Which of 12 crystals of four elements has an electronic permittivity of 6.123, to within 0.100? To answer this, the electronic permittivity is calculated candidate by candidate with PBEsol, using the unnamed code. Earlier calculations provide the band gap for every candidate, and these values are collected in the table below.

| candidate | band gap (eV) |
|---|---|
| La2SiGeO7 (Cm) | 4.267 |
| CaBiAsO6 (P312) | 1.679 |
| Ca2GaAgSe4 (I-42m) | 1.277 |
| ZnBeGe2N4 (I-4) | 2.379 |
| CaZnC2O6 (R-3) | 4.050 |
| AlGaAg2O4 (P-3m1) | 0.867 |
| K2AgSbCl6 (Fm-3m) | 1.077 |
| CsRbBi2F8 (P2/m) | 4.579 |
| Sr2HfTiO6 (Amm2) | 2.759 |
| Ga4CN2O (I-42m) | 1.556 |
| Zn3CdSeS3 (R3m) | 1.432 |
| Sc2GaIn2N5 (R-3m) | 1.623 |

Among crystals of four elements, a larger band gap has in earlier results mostly gone together with a lower electronic permittivity. The search uses this to decide which candidate to try. The calculation for Ca2GaAgSe4, the first candidate, yields 5.923. Since the result lies below the target, we turn to a crystal with a smaller band gap, namely K2AgSbCl6 at 1.077 eV. It gives 4.723. Contrary to the guiding rule, K2AgSbCl6 moved the result away from the target, indicating that more than the band gap is involved. We continue with the remaining candidates. Since the result lies below the target, we turn to a crystal with a smaller band gap, namely AlGaAg2O4 at 0.867 eV. It gives 6.180. This lies within the tolerance around the target of 6.123, so this crystal is the one sought, found after three runs.